This search looks among 15 crystals of space group I4/m for a volume per atom of 12.001 Å³, within 0.400 Å³, calculating one candidate at a time with MACE-MPA-0 in MACE 0.3.16. Each candidate's mean atomic mass is known beforehand and shown in the table below.

```
candidate  mean atomic mass (u)
Ca2VBiO6                     44
Ba2TaBiO6                    76
NbNi4                        66
Sr2TiMoS6                    51
La6In8ICl                   120
Ba4SrO5                      72
Ca2TaBiO6                    57
Li4NbO4                      21
Sr2NiTeO6                    46
TaInPb2O6                    81
Sr2ScSbO6                    44
Na4RhO4                      29
Sr2MgWO6                     48
Ca2NbBiO6                    48
Sr2NbAlO6                    39
```

Guiding the choice here is a trend from earlier results for crystals of space group I4/m, in which a higher mean atomic mass mostly comes with a larger volume per atom.

The first candidate is Sr2MgWO6, with a volume per atom of 12.948 Å³. Sr2ScSbO6 follows, as its mean atomic mass of 44 u is lower and the last result was too high. The result is 13.425 Å³. Against the rule of thumb, Sr2ScSbO6 lies further from the target, which shows that mean atomic mass alone does not decide. The search continues. Since the result is too high, Sr2NbAlO6 is chosen for its lower mean atomic mass (39 u). It gives 12.200 Å³. Here the result falls within the tolerance, identifying this crystal as the one looked for.